Search among crystals that contain zinc for a target band gap

Goal: among 12 crystals that contain zinc, a crystal with a band gap of 2.594 eV (within 0.200 eV). Each candidate was run singly with HSEsol in VASP 6.6.1. The calculations started from structures already relaxed with PBEsol. The table gives the known mean atomic mass of every candidate.

| candidate | mean atomic mass (u) |
|---|---|
| MgZn2CdTe4 (P3m1) | 97.2 |
| MgZnO2 (P4/mmm) | 30.4 |
| MgZnTe2 (P-4m2) | 86.2 |
| ZnHgTeSe (Pmm2) | 118.1 |
| RbZnF3 (cubic perovskite) | 41.6 |
| MgZn3Se4 (Cm) | 67.0 |
| Zn2HgTe2Se (P3m1) | 110.9 |
| ZnSn4Te4Se (R3m) | 113.0 |
| Mg3ZnO4 (R-3m) | 25.3 |
| MgZnO2 (Pm) | 30.4 |
| ZnTe (NiAs type) | 96.5 |
| ZnS (zinc blende) | 48.7 |

The next candidate was chosen using earlier results for crystals that contain zinc, in which a higher mean atomic mass mostly came with a smaller band gap. A first calculation on MgZn2CdTe4 gave a band gap of 1.750 eV. To bring the value up toward the target, a lower mean atomic mass was tried: ZnTe, at 96.5 u, which gave 0.000 eV. Contrary to the guide, ZnTe gave a result further from the target, which showed that the mean atomic mass was not all that counted. Search continued. Result too low. Moved to a lower mean atomic mass with ZnS (48.7 u): 3.326 eV. From a straight line through the last two points, the target lay at a mean atomic mass of about 59.2 u. MgZn3Se4, at 67.0 u, was the closest match left, and it gave 2.547 eV. That matched the target of 2.594 eV within the tolerance, and the search among crystals stopped here.